Calculations with SevenNet-0, carried out in SevenNet 0.13.0 for one candidate after another, are used to find which of 8 crystals with the wurtzite structure has a bulk modulus of 41.56 GPa within 2.00 GPa.

Values of the formation energy, known from earlier calculations, are available for all candidates and are gathered below.

| candidate | formation energy (eV/atom) |
|---|---|
| BeS | -1.074 |
| BeSe | -0.812 |
| BeO | -2.772 |
| GeSn | 0.037 |
| BeTe | -0.390 |
| SiGe | -0.004 |
| AlSb | -0.185 |
| MgO | -2.647 |

Earlier results for crystals with the wurtzite structure show that those with a higher formation energy mostly have a lower bulk modulus. This trend guides the choice of candidates.

A first calculation, for BeS, yields a bulk modulus of 95.93 GPa. This is too high, so a crystal with a higher formation energy comes next: GeSn, with 0.037 eV/atom. It gives 41.00 GPa. Since this falls within the tolerance, the search is complete and this crystal is the answer.